## Finding the biaxial strain in its plane that gives GaTe (single layer) the wanted film height

Here's the question: at which biaxial strain in its plane does the film height of GaTe (single layer) reach 4.916 Å, to within 0.006 Å? We answer it with LDA calculations in CP2K. Our options for the calculation are 0, +0.8, +1.6 and +2.4 %. Any answer has to be one of these.

First we try 0 %, which gives 4.932 Å. Look at where we started: an end of the range, and the value was already too high. Only one direction is left, so we go to +1.6 %, which gives 4.876 Å. If the change were linear, the target would be at about +0.46 %. Nearest to that is +0.8 %, and the run there gives 4.904 Å. So the search ends without a hit. 0 % and +0.8 % are neighbours, and 4.916 Å falls between their results, but neither is within the tolerance. The closer one is +0.8 %, at 4.904 Å. A straight line between the two reaches 4.916 Å at about +0.46 %.